The question here is the biaxial strain in the (0001) plane at which CaSnBi2O6 (R-3) attains an in-plane stress of 1.17 GPa, within 0.30 GPa, and it is answered by calculations with PBE in VASP. Runs could be performed at -1.5, -0.75, +0.75 and +1.5 % and at no other settings.

The search begins at −0.75 %, which gives −1.48 GPa. The value so far was too low. Since more stretching needs more tensile stress, the next run moved to +1.5 %, which gave 2.64 GPa.

By a linear estimate from the last two runs, the target lies at about +0.70 %. At +0.75 %, the nearest setting available, the value is 1.37 GPa. Since this is within the tolerance of the target value, the search was complete after three runs.

All of the runs just described appear in the table below, arranged in the order they were performed.

```
strain (%)  in-plane stress (GPa)
−0.75                       −1.48
1.5                          2.64
0.75                         1.37
```